# Adjusting share of In replaced by V to reach a target mean nearest-neighbour distance in In2O3 (R-3c)

The question is at which share of In replaced by V the mean nearest-neighbour distance of In2O3 (R-3c) reaches 2.0523 Å, within 0.0070 Å. Calculations with MACE-MPA-0 in MACE are used to answer it. Only the settings 0, 25, 50, 75 and 100 % were available for the calculations.

The series began at 25 %, with a result of 2.0967 Å. The value exceeds the target, and one run alone does not indicate the direction. A second run at 0 % gave 2.1560 Å. A straight line through the last two runs reaches the target at about 44 %. The nearest available setting, 50 %, gave 2.0545 Å. This result falls within the accepted tolerance around the target of 2.0523 Å. No further setting was tested.